Search over biaxial strain in the (001) plane for a given density of HfTiO4 (P-42_1m)

The question is which biaxial strain in the (001) plane brings the density of HfTiO4 (P-42_1m) to 7.20 g/cm³, with a tolerance of 0.02 g/cm³. It is answered with MS2 calculations in VASP. Results can be obtained for -1.6, -0.8, 0, +0.8 and +1.6 %, and for no setting in between or beyond.

The first run, at 0 %, gives 7.05 g/cm³. So far the result is too low. It is known that stretching a crystal usually lowers its density. This points to -1.6 % as the next setting, and it gives 7.20 g/cm³. This is within the tolerance, and the search ends here.